### Finding a match for a specified lattice parameter a among crystals with the rock-salt structure

To find a crystal among 11 crystals with the rock-salt structure whose lattice parameter a equals 4.7792 Å within 0.0900 Å, we calculated the lattice parameter a candidate by candidate using LDA in GPAW 26.7.0.

Each candidate's mean atomic mass was known beforehand and is given in the table below.

```
candidate  mean atomic mass (u)
CoSe                         69
CrC                          32
AgI                         117
AgBr                         94
CoO                          37
CeTe                        134
AuF                         108
SrSe                         83
CaTe                         84
BaO                          77
CrN                          33
```

Among crystals with the rock-salt structure, earlier results indicate that a higher mean atomic mass is mostly accompanied by a larger lattice parameter a. This relation was used to select the next candidate.

We began with CeTe, for which the calculation yields 6.1828 Å.

As the value lies above the target, the search continued with SrSe, which has a lower mean atomic mass of 83 u and gives 6.1315 Å.

This is above the target, so we turned to a crystal with a lower mean atomic mass, namely CrC (32 u), which gives 3.9981 Å.

The value falls short of the target, and we therefore selected CoSe, whose mean atomic mass of 69 u is higher. Its calculation gives 4.8033 Å.

The crystal thus meets the target of 4.7792 Å within the tolerance and is the one the search was aimed at.